We looked for a crystal with a substitution energy of 4.97 eV, within 0.09 eV, among 12 antimony-doped crystals. Each candidate was calculated in turn with MACE-MPA-0 in MACE.

Previous calculations supplied the change in volume per atom of all candidates, which are set out in the following table.

| candidate | crystal structure | defect | change in volume (%) |
|---|---|---|---|
| Ge7Sn | Amm2 | Sb-doped, cell of 32 atoms | 0.19 |
| In2CdTe4 | I-4 | Sb-doped, cell of 35 atoms | 0.85 |
| Si3SnO8 | C2/m | Sb-doped, cell of 36 atoms | 4.56 |
| CaMg2Bi2 | P-3m1 | Sb-doped, cell of 30 atoms | −0.46 |
| SiGe3Sn2 | P3m1 | Sb-doped, cell of 36 atoms | 0.17 |
| ZnCu2GeSe4 | I-42m | Sb-doped, cell of 32 atoms | 2.33 |
| CdSnP2 | R3m | Sb-doped, cell of 28 atoms | 0.42 |
| In2CdO4 | spinel | Sb-doped, cell of 28 atoms | 1.35 |
| Pb5Se4S | R-3m | Sb-doped, cell of 30 atoms | −0.61 |
| Ca4Te3Se | Pm-3m | Sb-doped, cell of 32 atoms | 1.84 |
| AuSn | NiAs type | Sb-doped, cell of 32 atoms | 0.20 |
| GeSn | R3m | Sb-doped, cell of 30 atoms | 1.74 |

Previous results had indicated that, among antimony-doped crystals, a larger change in volume per atom usually meant a higher substitution energy, and candidates were chosen with this in view.

Starting with Sb-doped CaMg2Bi2, the calculation gave −0.42 eV.

The result fell short of the target, and a candidate with a larger change in volume per atom was chosen, Sb-doped ZnCu2GeSe4 at 2.33 %. This gave 0.82 eV.

As the value was below the target, Sb-doped Si3SnO8 was calculated next, having a larger change in volume per atom, 4.56 %. It gave 4.99 eV.

This crystal was therefore the one sought, and the search ended after three runs.